Target: a lattice parameter a of 12.09 Å for Cs2SnI6 (Fm-3m), give or take 0.07 Å. The setting to find is the share of I replaced by Cl. Calculations are done with PBE in GPAW. The available settings are 0, 33.3, 50 and 100 %. There are no runs at any other setting.

First run, at 100 %: 10.71 Å.

Too low at an extreme setting means the search can only move one way. The next run uses 33.3 % and returns 11.71 Å.

A linear estimate from the last two runs gives about 8 %. The closest available setting is 0 %, and it gives 12.04 Å.

Inside the tolerance. The search finishes after three runs.